This search concerns 10 crystals of space group I-4m2 that contain arsenic, of which one with a minimum optical phonon frequency within 2.0 cm⁻¹ of 33.6 cm⁻¹ is to be found. Each candidate is evaluated separately in SevenNet with SevenNet-0.

The following values of volume per atom were taken from earlier calculations on the candidates.

| candidate | volume per atom (Å³) |
|---|---|
| SrMnNiAs2 | 19.17 |
| GaIn4Sb3As2 | 32.32 |
| Al3SbAs2 | 25.47 |
| AlIn2As2P | 26.26 |
| GaIn4Bi3As2 | 34.09 |
| Al2Ga3Sb2As3 | 26.07 |
| Al5AsP4 | 21.30 |
| SrMnAgAs2 | 22.82 |
| Ga5AsP4 | 21.34 |
| AlGa2Sb2As | 22.47 |

Earlier results for crystals of space group I-4m2 that contain arsenic show that those with a larger volume per atom mostly have a lower minimum optical phonon frequency. This is used to guide the choice of candidates. The search begins with SrMnNiAs2, giving 68.0 cm⁻¹. As the last result is too high, AlIn2As2P, with a larger volume per atom (26.26 Å³), was calculated next and gave 68.1 cm⁻¹. The result for AlIn2As2P moved away from the target, contrary to the rule of thumb, so the volume per atom is evidently not the only factor. The search continues. To bring the value down, the search moved to a larger volume per atom: GaIn4Bi3As2, with 34.09 Å³, gave 27.3 cm⁻¹. Joining the last two results by a straight line, the target corresponds to a volume per atom of approximately 32.88 Å³. The calculation for GaIn4Sb3As2, the nearest remaining candidate at 32.32 Å³, gave 32.2 cm⁻¹. This crystal reproduces 33.6 cm⁻¹ within the tolerance and is therefore the one that was looked for.